### Which of the crystals that contain tellurium meets a target longitudinal speed of sound

Target: a longitudinal speed of sound of 3.0 km/s, within 0.1 km/s. Candidates: 9 crystals that contain tellurium. Method: Stillinger-Weber in LAMMPS, one candidate per run.

For guidance, the mean atomic mass of each candidate is given here.

| candidate | structure | mean atomic mass (u) |
|---|---|---|
| Cd8Te4Se3S | P3m1 | 104.92 |
| Cd5TeSe4 | I-4m2 | 100.55 |
| Zn2CdHg3Te3S3 | Cm | 110.33 |
| Zn3CdTe3Se | P3m1 | 96.29 |
| Hg3Te2Se | P3m1 | 155.99 |
| CdHgTeS | R3m | 118.16 |
| Cd3TeSeS | Imm2 | 95.98 |
| Cd5TeSe4 | Imm2 | 100.55 |
| Cd3HgTeSeS2 | Amm2 | 101.06 |

The choice draws on earlier results for crystals that contain tellurium: there, a higher mean atomic mass usually comes with a lower longitudinal speed of sound. The first candidate is Zn3CdTe3Se, with a longitudinal speed of sound of 3.8 km/s. The value exceeds the target, which points to a higher mean atomic mass. Hg3Te2Se, with 155.99 u, gives 2.8 km/s. Since the result lies below the target, CdHgTeS comes next, with a lower mean atomic mass of 118.16 u. Its value is 3.4 km/s. The search closes here. From the results and the rule used to pick candidates, the wanted mean atomic mass lies between 118.16 u and 155.99 u, and none of the untried crystals has a value in that range. Closest so far: Hg3Te2Se, with 2.8 km/s.